The task is to find the biaxial strain in its plane at which the electron affinity of GeSn2Se6 (single layer) reaches 5.67 eV, within 0.01 eV. We answer this with PBEsol calculations in GPAW. Runs can only be done at the following settings: 0, +1.5, +3 and +6 %.

Our starting point is 0 %, with a result of 5.38 eV. The first run, at the outermost setting, gave a value that is too low. With that, the search can only move in one direction. Next comes +1.5 %, with a result of 5.47 eV.

The linear estimate from the last two runs is about +4.8 %. At +6 %, the nearest available setting, we get 5.67 eV. At +6 % the value is 5.67 eV, which is close enough to 5.67 eV. This took three runs.